Finding the biaxial strain in the (001) plane that gives ZrTiN2O (Cc) a wanted minimum direct gap

Here we search for the biaxial strain in the (001) plane that gives ZrTiN2O (Cc) a minimum direct gap of 1.839 eV, within 0.006 eV, using LDA in VASP. The crystal structures were relaxed beforehand with another method, PBE. The choice is limited to -3, -2, -1 and 0 %, the only settings at which runs can be made.

At 0 %, the first result is 1.762 eV. The first result, taken at an end of the range, was too low. That leaves settings on one side only, so we go on with -2 %, which yields 1.842 eV. This is within the tolerance, so the search stops here. For exactly 1.839 eV, interpolation between the runs gives about -1.92 %.